## Which of the lutetium-doped crystals reaches a chosen change in volume per atom

The task is to find, among 10 lutetium-doped crystals, a crystal with a change in volume per atom of 1.1 % within 0.1 %. We use r2SCAN in the unnamed code and treat the candidates one by one.

The following table gives, for every candidate, the distance to the site's neighbours known from earlier calculations.

| candidate | crystal structure | defect | mean distance to neighbours (Å) |
|---|---|---|---|
| LaAlO3 | R-3c | Lu-doped, cell of 40 atoms | 2.6420 |
| InP | zinc blende | Lu-doped, cell of 32 atoms | 2.6359 |
| CaCdC2O6 | R-3 | Lu-doped, cell of 40 atoms | 2.2327 |
| NbN | WC type | Lu-doped, cell of 36 atoms | 2.3024 |
| Cu2ZnSnS4 | I-4 | Lu-doped, cell of 32 atoms | 2.5309 |
| TiN | rock salt | Lu-doped, cell of 32 atoms | 2.2075 |
| Au5Sn | R32 | Lu-doped, cell of 24 atoms | 3.0015 |
| TiO2 | P4_2/mnm | Lu-doped, cell of 24 atoms | 2.1576 |
| IrO2 | P4_2/mnm | Lu-doped, cell of 24 atoms | 2.1179 |
| CdS | wurtzite | Lu-doped, cell of 36 atoms | 2.5552 |

The choice of the next candidate follows a trend seen in earlier results for lutetium-doped crystals: a larger distance to the site's neighbours mostly comes with a smaller change in volume per atom.

We take Lu-doped TiN first and obtain a change in volume per atom of 2.3 %. We are above the target and move to Lu-doped NbN, whose distance to the site's neighbours of 2.3024 Å is larger. This gives 0.9 %. A linear estimate from the last two results places the target near a distance to the site's neighbours of 2.2888 Å. We take Lu-doped CaCdC2O6, the closest of those left at 2.2327 Å, and obtain 1.2 %. This crystal matches the target 1.1 % and ends the search after three runs.